The task is to find, among 14 films that contain aluminium, one whose band gap equals 2.63 eV within 0.08 eV. Each candidate is calculated in turn with VASP at the PBEsol level. The table below lists the candidates together with their mean nearest-neighbour distance, as obtained in earlier calculations.

```
candidate        crystal structure                    film  mean nearest-neighbour distance (Å)
Hf2Al3Cu(010)                   Cm                   6.4 Å                               2.6054
AlGaS3(010)                     Cc                   9.6 Å                               2.2291
Al2CuRu(110)                P4/mmm                   8.6 Å                               2.5334
AlB3As2P2(010)                  Cm                   3.4 Å                               1.9561
ZnAlPt6(111)                     –  9 Å, Al at the surface                               2.6940
AlInAsP(010)                    Pm                  18.4 Å                               2.4366
Al4GaSb5(11-20)                R3m                   4.4 Å                               2.6195
AlN(10-10)                       –  8 Å, Al at the surface                               1.8235
Al2GaIn2P5(010)                 Cm                   4.0 Å                               2.3363
AlAg3(100)                  I4/mmm                   8.0 Å                               2.7430
AlSb(11-20)               wurtzite                  13.0 Å                               2.6519
Sc4AlN5(100)                  C2/m                  18.0 Å                               2.1036
MgSc2Al(110)                     –  7 Å, Mg at the surface                               2.9270
ScAl2InN4(110)                Imma                   4.3 Å                               2.0636
```

For films that contain aluminium, a smaller band gap has mostly been found together with a larger mean nearest-neighbour distance in earlier results, and candidates are chosen on this basis.

For Al4GaSb5(11-20), the first candidate, a band gap of 1.29 eV is calculated. The value falls short of the target. Next, Sc4AlN5(100) is chosen for its smaller mean nearest-neighbour distance (2.1036 Å), and 0.00 eV is obtained. With Sc4AlN5(100), the distance to the target increases, so the mean nearest-neighbour distance cannot be the only relevant quantity. The search is carried on. As the value lies below the target, AlN(10-10) is selected, having a smaller mean nearest-neighbour distance of 1.8235 Å. It gives 2.58 eV. The target, 2.63 eV, is met by this crystal, which is therefore the one sought.